# Which biaxial strain in the (001) plane brings the minimum direct gap of BaPbO3 (Imma) to a set value?

We look for the biaxial strain in the (001) plane that brings the minimum direct gap of BaPbO3 (Imma) to 0.436 eV, with a tolerance of 0.006 eV. Each run uses PBEsol in SIESTA 5.4.2. You can run the calculation only at 0, +0.8, +1.6 and +2.4 %.

The search begins at 0 %, which gives 0.314 eV. Since the first run sits at an end of the available range and falls short of the target, the search continues on the one side that is left. The next run uses +1.6 % and gives 0.396 eV. Drawing a straight line through the last two results puts the target near +2.38 %. The run at +2.4 %, the nearest setting, gives 0.435 eV. This lies within the tolerance, so the search stops.

For reference, the table below repeats each run from this section in the order in which it was performed.

| strain (%) | minimum direct gap (eV) |
|---|---|
| 0 | 0.314 |
| 1.6 | 0.396 |
| 2.4 | 0.435 |